This search goes through 11 films that contain iridium one at a time, calculating the density of states near the Fermi level with PBE in VASP, until one reaches 2.0 states/eV per atom within 0.1 states/eV per atom.

The table gives the mean nearest-neighbour distance of each candidate, taken from earlier calculations.

```
candidate       crystal structure                    film  mean nearest-neighbour distance (Å)
IrSnO4(100)                  Cmmm                   6.6 Å                                 1.98
Zr2Al3Ir3(100)                  –  8 Å, Ir at the surface                                 2.56
CoIrRu2(100)               I4/mmm                   3.7 Å                                 2.44
Pt2Ir(001)                   Immm                   8.3 Å                                 2.69
AgIrRu2(110)                 Pmmm                   4.5 Å                                 2.58
PdIr(10-11)                  R-3m                   9.5 Å                                 2.68
NiIrSi2(010)               Pmc2_1                  12.0 Å                                 2.33
GaIr2Pb(11-20)              P-6m2                   7.9 Å                                 2.55
TiIrSi2(100)               Pmn2_1                   5.9 Å                                 2.47
Ni2AuIr(110)                 Pmmm                   4.3 Å                                 2.55
PtIrSi2(010)               P2_1/m                   5.4 Å                                 2.37
```

The choice is guided by earlier results for films that contain iridium: in these, a larger mean nearest-neighbour distance usually comes with a higher density of states near the Fermi level. We began with AgIrRu2(110), which gives 1.3 states/eV per atom. The result is below the target, so we moved to Pt2Ir(001), whose mean nearest-neighbour distance is larger at 2.69 Å. It gives 2.0 states/eV per atom. That identifies the crystal sought, and no further candidates are needed.